This memo covers a search through 14 crystals of space group P3m1 for a density of 8.04 g/cm³, with a tolerance of 0.20 g/cm³. I run PBE calculations in VASP 6.6.1 on one candidate at a time. Known values of the mean atomic mass for all candidates:

| candidate | mean atomic mass (u) |
|---|---|
| ZrHfAlN3 | 56.5 |
| ZnCd3Te2Se2 | 102.0 |
| Si2Ge3C3 | 38.8 |
| Ge5C7 | 37.3 |
| Al3NiPt | 66.9 |
| HfWN2 | 97.6 |
| ScAlGa2N4 | 33.4 |
| Mg2BeAsP | 32.7 |
| TiNbAl2 | 48.7 |
| MgCu2O3 | 33.2 |
| TaVMoP3 | 70.1 |
| CdSiN2 | 42.1 |
| ZrTaNbS6 | 61.9 |
| MgHg7O8 | 97.3 |

My choice follows a trend from earlier results for crystals of space group P3m1: a higher mean atomic mass mostly means a higher density.

Starting with MgHg7O8, I obtain a density of 9.10 g/cm³.

The value lies above the target, which points to a lower mean atomic mass. The next candidate is TaVMoP3, with 70.1 u, and it yields 7.96 g/cm³.

This is the crystal I was looking for, so the search ends here.